**Matching a target Fermi velocity in Tl (hcp) through the pressure**

Using LDA in SIESTA 5.4.2, I searched for the pressure at which Tl (hcp) has a Fermi velocity of 10.7 ×10⁵ m/s, within 0.1 ×10⁵ m/s. Before these runs, all structures were relaxed with PBE. The available runs are at 0, 1.5, 3 and 4.5 GPa, and computing at any other setting was not possible.

A first run at 3 GPa yields 11.5 ×10⁵ m/s. That is too high, and one run doesn't show which way to go, so the second run is at 4.5 GPa. It gives 11.8 ×10⁵ m/s. A straight line through the last two runs reaches the target at about -1.0 GPa. The nearest available setting is 0 GPa, which gives 10.6 ×10⁵ m/s. With that, the target is met within tolerance and no further runs are needed.